Among 9 crystals of three elements, we look for one whose minimum direct gap equals 1.56 eV within 0.20 eV. VASP 6.6.1 calculates the minimum direct gap at the LAK level for one candidate at a time. The structures are relaxed with PBEsol first and then used as they are.

Each candidate's mean atomic mass is already known and appears below.

| candidate | structure | mean atomic mass (u) |
|---|---|---|
| BaFe2S4 | P6_322 | 53.89 |
| MnGa2O4 | spinel | 36.91 |
| Ge2TeS | Cm | 76.23 |
| AlInO3 | I4/mcm | 37.96 |
| SnPbAs2 | I-42d | 118.94 |
| Si3Ge2Sn | P3m1 | 58.04 |
| KScO2 | R-3m | 29.01 |
| Rb3TaO8 | I-42m | 47.11 |
| ScAgS2 | R3m | 54.24 |

Within crystals of three elements, a higher mean atomic mass mostly means a smaller minimum direct gap, as earlier results show. This trend steers the selection. The search begins with Rb3TaO8. Its minimum direct gap comes out at 4.21 eV. Above target. Next comes SnPbAs2, with a higher mean atomic mass (118.94 u), and the result is 0.44 eV. The value undershoots, so we select Si3Ge2Sn, whose mean atomic mass of 58.04 u is lower. This gives 0.43 eV. The result for Si3Ge2Sn moves away from the target, against the rule of thumb, so mean atomic mass is not the only factor. The search continues. To raise the value, we pick a crystal with a lower mean atomic mass, BaFe2S4 at 53.89 u. It gives 1.57 eV. This crystal satisfies the target of 1.56 eV within the tolerance, and the search closes after four runs.